**The biaxial strain in the (0001) plane at which AlInS3 (R3c) reaches a chosen minimum direct gap**

Using LDA in CP2K, we calculate the minimum direct gap of AlInS3 (R3c) at several values of the biaxial strain in the (0001) plane until it reaches 1.38 eV, within 0.02 eV. Before these calculations, the structures were relaxed with PBEsol, which is not the method used for the values themselves. Here the available settings are -2, -1, 0, +1 and +2 %, and results exist for no others.

A first calculation at 0 % yields 1.53 eV.

This is too high, and with a single run it is not clear which way to go, so a second run is made at +1 %. It gives 1.44 eV.

Drawing a straight line through the last two results, we expect the target near +1.7 %. We therefore run at +2 %, the closest available setting, and obtain 1.35 eV.

Since no further setting lies between +1 % and +2 %, and neither of their results is within the tolerance of the target, no setting satisfies the condition. The closest is +2 %, which gives 1.35 eV. Linear interpolation between the two results suggests that 1.38 eV would be met at about +1.7 %.